## Searching crystals of space group R3m that contain phosphorus for a target minimum direct gap

The search covers 8 crystals of space group R3m that contain phosphorus and looks for a minimum direct gap of 1.5 eV ± 0.1 eV. Each candidate gets its own SCAN calculation in VASP 6.6.1. The crystal structures come from an earlier relaxation with PBEsol. The following list shows the mean atomic mass, known for all candidates.

| candidate | mean atomic mass (u) |
|---|---|
| AlGa6As4P3 | 59.9 |
| Al4GaSb3P2 | 60.5 |
| Al2Ga2InP5 | 46.3 |
| Al2SbP | 51.7 |
| AlIn3As3P | 78.4 |
| Al3In2As3P2 | 59.7 |
| Al2AsP | 40.0 |
| B2PN | 16.7 |

Among crystals of space group R3m that contain phosphorus, earlier results show that a higher mean atomic mass mostly goes with a smaller minimum direct gap. This guides the choice.

The candidate AlGa6As4P3 goes first and gives 1.2 eV. Since the value is too low, we choose Al2Ga2InP5, whose mean atomic mass is lower at 46.3 u. Its result is 1.5 eV. This crystal meets the target of 1.5 eV. The search ends after two runs.